A value of the pressure is looked for at which the density of HfSn3O8 (I-42m) lies within 0.020 g/cm³ of 8.489 g/cm³. The calculations are done in VASP with PBEsol. The choice of settings is limited, since a run can be set up only at 0, 2.5, 5, 7.5 and 10 GPa.

First, the calculation is run at 0 GPa, giving 8.111 g/cm³. The result obtained so far is too low. This can be corrected by using the fact that pressure raises the density. On that basis 2.5 GPa is chosen, giving 8.223 g/cm³. A straight line through the last two runs reaches the target at about 8.4 GPa. The nearest setting available is 7.5 GPa, where 8.431 g/cm³ is obtained. The next setting is found with a straight line through the last two runs, which meets the target at about 8.9 GPa. At 10 GPa, the nearest setting available, a value of 8.527 g/cm³ is obtained. For the target of 8.489 g/cm³, the two neighbouring settings 7.5 GPa and 10 GPa bracket the value, but each misses it by more than the tolerance. The closest result is therefore taken: 8.527 g/cm³, obtained with 10 GPa. A linear estimate places the target at about 9.0 GPa.